### Selection of crystals that contain tin by minimum direct gap

Among 9 crystals that contain tin, one with a minimum direct gap of 5.5 eV, within 0.2 eV, was sought. Each candidate was calculated in turn with HISS in the unnamed plane-wave code. Before these calculations, all structures were relaxed with r2SCAN.

Known values of mean atomic mass for the candidates are listed below.

\begin{tabular}{lrr}
\hline
candidate & structure & mean atomic mass (u) \\
\hline
MgCdSn2P4 & I-4 & 62.25 \\
ZrSnO4 & P2\_1/c & 45.66 \\
Cu2HgSnSe4 & I-42m & 95.28 \\
AuSnAs & C2 & 130.20 \\
MgCu2SnSe4 & I-42m & 73.25 \\
HfSnO4 & P2\_1/c & 60.20 \\
SnO2 & Pbca & 50.24 \\
Ba2ZrSnO6 & Fm-3m & 58.06 \\
Cu2ZnSnSe4 & I-42m & 78.38 \\
\hline
\end{tabular}

Earlier results for crystals that contain tin showed that those with a higher mean atomic mass mostly had a smaller minimum direct gap. This guided the choice of candidates.

The first calculation, for Cu2HgSnSe4, gave a minimum direct gap of 0.7 eV. To raise the value, a lower mean atomic mass was needed. SnO2, with a mean atomic mass of 50.24 u, came next and gave 4.2 eV. Being too low, this pointed to a crystal with a lower mean atomic mass. The choice was ZrSnO4, with 45.66 u, and it gave 5.4 eV. This was the crystal that had been looked for, and the search ended after three runs.